The question now is at which share of Se replaced by S the mean nearest-neighbour distance of ZrHfTe2Se2 (single layer) reaches 2.695 Å, to within 0.003 Å. I answer it with PET-MAD-S 1.6 calculations in UPET 0.3.1. Runs are possible at 0, 25, 50, 75 and 100 %, and at no other settings.

To start, I take 0 % and get 2.746 Å. My first run used a setting at one end of the range, and the value came out too high. That leaves settings on one side only, so I try 25 % next, which gives 2.702 Å. The last step went the right way but not far enough, so I go on to 50 %. This gives 2.694 Å. That is within the tolerance, so I stop here.